Which of 12 crystals that contain antimony has a volume per atom of 36.279 Å³, to within 0.800 Å³? To answer this, candidates are calculated one after another with r2SCAN, using VASP 6.6.1.

For all candidates the mean atomic mass is available in advance. The values are as follows.

```
candidate           mean atomic mass (u)
AgSbO3 (R-3)                       55.53
FeRuSb2O6 (Cm)                     49.64
Ga4SbAs2P (I-42m)                  72.68
Sc5Al2Sb7 (C2/m)                   80.79
Ba2Ca2BiSbS (I4mm)                102.52
Sc2TiSbO6 (R3)                     35.55
Mg3SbAsP4 (P-43m)                  43.72
BSbO4 (I-4)                        32.76
ScSbTe2Se (Imm2)                  100.18
Al3B2Sb3As2 (R3m)                  61.77
Ge2BiSb3Te8 (C222)                124.31
Al3Ga2Sb5 (I-4m2)                  82.92
```

Earlier results for crystals that contain antimony show that those with a higher mean atomic mass mostly have a larger volume per atom, and this guides the choice of candidates. The first candidate is Ga4SbAs2P, whose volume per atom comes out as 23.484 Å³. Because the result is too low, a candidate with a higher mean atomic mass followed, namely Ba2Ca2BiSbS with 102.52 u. The calculated value is 36.078 Å³. This crystal is therefore the one sought, and the search is concluded after two runs.